A search over crystals that contain oxygen for a given Fermi velocity

The question here is which of 10 crystals that contain oxygen has a Fermi velocity of 1.4 ×10⁵ m/s, within 0.2 ×10⁵ m/s. The Fermi velocity is calculated with PW91 in SIESTA 5.4.2, one candidate at a time.

For every candidate the mean atomic mass is already available, as shown in the following table.

```
candidate,structure,mean atomic mass (u)
GaCuO2,R3m,41.32
TlAuO2,R-3m,108.34
MgCuO2,R-3m,29.96
LaO,rock salt,77.45
AlCuO2,R3m,30.63
CoPtSeO,R3m,87.25
WO2F,P4/mmm,58.71
WBrO2,P4/mmm,73.94
WClO2,P4/mmm,62.82
CuO,P4_2/mmc,39.77
```

What helps here is that, for crystals that contain oxygen, earlier results show a higher mean atomic mass mostly going with a higher Fermi velocity. I picked candidates on that basis. The first calculation, for WBrO2, gave 5.7 ×10⁵ m/s. That is too high, so the next candidate has a lower mean atomic mass: MgCuO2, with 29.96 u. It gave 1.4 ×10⁵ m/s. That matches the target of 1.4 ×10⁵ m/s within the tolerance, so this is the crystal I was looking for. It took two runs to find it.